## Finding the biaxial strain in the (001) plane that gives La2ScInO6 (P2_1/c) a chosen density

For La2ScInO6 (P2_1/c), the task is to find the biaxial strain in the (001) plane at which the density equals 6.191 g/cm³ to within 0.020 g/cm³. The runs below are MACE-MPA-0 calculations done in MACE. The runs can only be made at the following settings: -2.4, -1.2, 0, +1.2 and +2.4 %.

The first run, at 0 %, gives 6.346 g/cm³.

At this point the value is too high. It is known that stretching a crystal usually lowers its density, so the search moves to +2.4 %. The result there is 6.188 g/cm³.

Since this is close enough to 6.191 g/cm³, the search is complete.